We screened 9 crystals that contain zirconium for a density of 4.0 g/cm³, within 0.2 g/cm³, by calculating one candidate at a time with LDA in GPAW 26.7.0.

The previously known mean atomic mass of the candidates is tabulated below.

| candidate | mean atomic mass (u) |
|---|---|
| ZrSi2O6 (C2) | 27.0 |
| Zr3HfPb4S12 (Pm) | 83.3 |
| Zr3Ti3Hg2 (R32) | 102.3 |
| ZrTiI2N2 (Pmm2) | 70.2 |
| ZrTiGe2O8 (Immm) | 34.4 |
| ZrWTeSe3 (P3m1) | 106.6 |
| ZrAs (P6_3/mmc) | 83.1 |
| Zr2TiC3 (P-3m1) | 44.4 |
| ZrZnIr2 (Heusler) | 135.3 |

Previous results on crystals that contain zirconium showed the mean atomic mass and the density mostly rising together, those with a higher mean atomic mass having a higher density. This guided the search. For ZrZnIr2, calculated first, the density came out as 15.0 g/cm³. This result was too high, so a crystal with a lower mean atomic mass was taken next: ZrSi2O6, with 27.0 u, gave 3.0 g/cm³. The last two results, joined by a straight line, pointed to a mean atomic mass of about 36.0 u. Among those left, ZrTiGe2O8 was closest at 34.4 u, and it gave 5.6 g/cm³. The interval from 27.0 u to 34.4 u in mean atomic mass was indicated by the results and the search rule as the location of the wanted crystal. No untried candidate lay within it, so the search was closed. The closest computed value was that of ZrSi2O6, 3.0 g/cm³.